Among 11 crystals that contain aluminium, one is sought whose transverse speed of sound lies within 0.100 km/s of 2.988 km/s. The transverse speed of sound is obtained candidate by candidate from PET-OMAD-S calculations in UPET.

Each candidate's mean atomic mass, known beforehand, is given in the table below.

\begin{tabular}{lr}
\hline
candidate & mean atomic mass (u) \\
\hline
Al3Ru4Ge (Im-3m) & 69.7 \\
AlCuAg (half-Heusler) & 66.1 \\
Al5GaN6 (C2/m) & 24.1 \\
Sc6AlInN8 (P2) & 32.7 \\
YSc2AlN4 (P2/m) & 32.7 \\
AlInS3 (R32) & 47.6 \\
Al4GaP5 (R3m) & 33.3 \\
ZrHf2AlN (Cmc2\_1) & 97.8 \\
LiAlSn (half-Heusler) & 50.9 \\
Y3Mg2Al (P-3m1) & 57.1 \\
LiAlAu2 (Heusler) & 107.0 \\
\hline
\end{tabular}

In earlier results for crystals that contain aluminium, those with a higher mean atomic mass have mostly shown a lower transverse speed of sound. The search makes use of this. The first candidate is Y3Mg2Al, with a transverse speed of sound of 2.578 km/s. The value lies below the target, so LiAlSn, whose mean atomic mass of 50.9 u is lower, is calculated next, giving 2.691 km/s. From the last two results, a linear estimate suggests a mean atomic mass of about 34.6 u. The remaining candidate nearest to this is Al4GaP5 (33.3 u), giving 3.994 km/s. The straight line through the two most recent results meets the target at a mean atomic mass of about 46.9 u. Nearest of the rest is AlInS3, at 47.6 u, with a result of 2.973 km/s. With the target of 2.988 km/s met within the tolerance, the search ends here, after four runs, with this crystal.